**Choosing the share of Hf replaced by Ti that gives HfSe2 (P2_1/c) a wanted density**

We want the share of Hf replaced by Ti at which HfSe2 (P2_1/c) has a density of 6.16 g/cm³, give or take 0.10 g/cm³. To find it we run r2SCAN calculations with the unnamed plane-wave code. What we have to work with is a fixed set of settings, namely 0, 25, 50, 75 and 100 %.

Beginning at 25 %, the result is 7.38 g/cm³. Too high, but one run alone doesn't show the direction, so we try 0 % next and get 7.99 g/cm³. From the last two runs, a straight line suggests about 75 %. So 75 % is next, being the nearest we have, and it comes out at 6.10 g/cm³. That result is within the tolerance, and the search ends.